Calculations with PBEsol in VASP, performed for one candidate at a time, were used to find which of 14 films with (110) faces that contain chlorine has an ionisation energy of 5.341 eV, within 0.100 eV. The band gap of each candidate, known from earlier calculations, is listed in the following table.

| candidate | crystal structure | film | band gap (eV) |
|---|---|---|---|
| Cs2TiBr2Cl4(110) | Imm2 | 18.0 Å | 1.7 |
| Cs2SnCl6(110) | Fm-3m | 7.3 Å | 2.9 |
| Li3ICl2(110) | I4/mmm | 5.5 Å | 5.1 |
| CuCl(110) | zinc blende | 13.1 Å | 1.1 |
| Rb4HCl3(110) | P4/mmm | 12.9 Å | 3.0 |
| AgCl(110) | rock salt | 9.6 Å | 0.8 |
| Cs2HfCl6(110) | Fm-3m | 10.9 Å | 4.0 |
| Cu5I2Cl3(110) | – | 9 Å, I at the surface | 0.8 |
| RbKCl2(110) | – | 9 Å, Rb at the surface | 4.4 |
| Cu5Cl3F2(110) | – | 9 Å, F at the surface | 0.7 |
| CaBrCl(110) | P2/m | 14.2 Å | 4.5 |
| Na2BrCl(110) | P4/mmm | 5.8 Å | 4.7 |
| KNaCl2(110) | – | 9 Å, Na at the surface | 4.1 |
| K2PtCl6(110) | Fm-3m | 10.3 Å | 1.8 |

Guided by earlier results for films with (110) faces that contain chlorine, candidates were chosen on the basis that a larger band gap mostly goes with a higher ionisation energy among them.

The first candidate, KNaCl2(110), gives an ionisation energy of 6.315 eV.

With the value above the target, we turned to Cs2SnCl6(110), whose band gap is smaller at 2.9 eV, giving 7.186 eV.

Moving away from the target, the result of Cs2SnCl6(110) shows that the band gap is not the only relevant factor. We continued with further candidates. Being too high, the value calls for a smaller band gap. For Cu5Cl3F2(110), with 0.7 eV, the result is 4.823 eV.

From the last two results, a straight line meets the target at a band gap of roughly 1.2 eV. Among those left, CuCl(110) is nearest with 1.1 eV, and its result is 5.272 eV.

No other candidates were needed, because this crystal meets the target of 5.341 eV within the tolerance.